Target: a surface energy of 0.39 J/m² ± 0.07 J/m². Candidates: 12 films with (11-20) faces. Method: PBEsol, GPAW, one candidate per run. Values of mean nearest-neighbour distance from earlier calculations are given for all candidates in the table below.

| candidate | crystal structure | film | mean nearest-neighbour distance (Å) |
|---|---|---|---|
| In2Bi(11-20) | P-6m2 | 10.9 Å | 3.161 |
| TlAgSe2(11-20) | R3m | 6.5 Å | 2.564 |
| InBP2(11-20) | R3m | 3.6 Å | 2.037 |
| MgCdTe2(11-20) | P3m1 | 6.9 Å | 2.746 |
| Al3As2P(11-20) | P3m1 | 4.0 Å | 2.355 |
| YAlO3(11-20) | R-3c | 5.3 Å | 1.916 |
| NbMoB4(11-20) | P6/mmm | 9.2 Å | 1.959 |
| BeGeAs2(11-20) | R3m | 7.6 Å | 2.271 |
| Si2C(11-20) | P3m1 | 6.4 Å | 1.918 |
| Pb3Se2S(11-20) | P-3m1 | 4.3 Å | 2.751 |
| TaSiC2(11-20) | P6_3mc | 8.0 Å | 1.907 |
| ZnSe(11-20) | wurtzite | 4.0 Å | 2.363 |

For films with (11-20) faces, previous results show that the surface energy is mostly lower where the mean nearest-neighbour distance is larger. The next candidate is chosen with this in mind.

Candidate 1: YAlO3(11-20). Result: 1.34 J/m².

This is too high, so a crystal with a larger mean nearest-neighbour distance is taken next: ZnSe(11-20), with 2.363 Å. It gives 0.33 J/m².

The crystal sought has thus been found, and the search is complete.